### Target mean nearest-neighbour distance of HfTiGe2 (Pmma): determination of the strain along [001] under uniaxial stress

The strain along [001] under uniaxial stress is sought at which HfTiGe2 (Pmma) has a mean nearest-neighbour distance of 2.692 Å within 0.001 Å. Each run is a PBEsol calculation in VASP 6.6.1. Runs can be performed at -3.6, -2.4, -1.2 and 0 % and at no other setting.

Starting at -1.2 % gives 2.683 Å. The result falls short of the target, and one run cannot show the way, so a run at 0 % follows. It yields 2.676 Å.

The last two runs, joined by a straight line, reach the target at about -2.7 %. The run at -2.4 %, the nearest setting, yields 2.692 Å. This meets the target within the tolerance, and no further runs are needed.